Here I look among 15 crystals that contain iron for one with a maximum zone-centre phonon frequency without LO shift of 771.2 cm⁻¹ within 20.0 cm⁻¹, calculating each candidate in turn with SevenNet-l3i5 in SevenNet.

For each candidate I already know the mean nearest-neighbour distance from earlier calculations:

```
candidate      structure  mean nearest-neighbour distance (Å)
LuFe6Si3Ge3        P-6m2                                2.454
Al2FeRuO6           C2/m                                1.895
Fe3NiPtIr           P4mm                                2.468
Fe2RuBiO6             R3                                2.053
ScFe2RuO6             R3                                2.019
La4FeRu3Si4        I-42m                                2.589
LaFe3Si2          P6/mmm                                2.484
AlFe3         Cu3Au type                                2.579
ScFe2        cubic Laves                                2.606
LaFe2RuO6             R3                                2.036
MnFe2NiB2           Cmm2                                2.133
Fe2RuSbO6             R3                                2.050
Cd2FeAgTe4            Cm                                2.736
Fe2CoPt             Pmmm                                2.488
TiFe           CsCl type                                2.560
```

In earlier results for crystals that contain iron, the maximum zone-centre phonon frequency without LO shift is mostly lower when the mean nearest-neighbour distance is larger. This tells me which candidate to try.

1. I begin with ScFe2RuO6 and get a maximum zone-centre phonon frequency without LO shift of 599.2 cm⁻¹.
2. The value is too low, so the next candidate is Al2FeRuO6, with a smaller mean nearest-neighbour distance of 1.895 Å. It yields 769.5 cm⁻¹.

That matches the target of 771.2 cm⁻¹ within the tolerance, so I stop here.